I wanted to find the share of Hf replaced by Sn at which HfO2 (P4_2/nmc) has a volume per atom of 11.34 Å³ (tolerance 0.02 Å³), so I ran the unnamed code with PBEsol at several settings. Any run I do has to be at one of 0, 25, 50, 75 and 100 %, as no other settings are possible.

At 25 %, the first result was 11.12 Å³. That is too low, and from one run I couldn't tell which way to go, so I tried 0 % next. It gave 10.96 Å³.

Following a straight line through the last two results, I expected the target near 59 %. So I tried 50 %, the nearest setting, and got 11.26 Å³. A linear estimate from the two latest runs gives about 63 %. The nearest available setting is 75 %, and there the result was 11.34 Å³. That falls within the tolerance, so I did not need further runs. It took four runs in all.